## Biaxial strain in the (0001) plane required for a target density in GeSnSeS (R3m)

At which biaxial strain in the (0001) plane does the density of GeSnSeS (R3m) reach 5.622 g/cm³, within 0.009 g/cm³? This is answered with LDA calculations in CP2K 2026.2. The available settings are limited to -2, -1, 0, +1 and +2 %.

Run 1 at +1 % yields 5.575 g/cm³. The result so far is too low, and stretching a crystal usually lowers its density. This points to -1 %, which gives 5.665 g/cm³. A straight line through the last two runs reaches the target at about 0.0 %. The nearest available setting, 0 %, gives 5.620 g/cm³. This meets the target of 5.622 g/cm³ within tolerance, so no further runs are needed.

The table gives every run in chronological order.

```
strain (%)  density (g/cm³)
1                     5.575
-1                    5.665
0                     5.620
```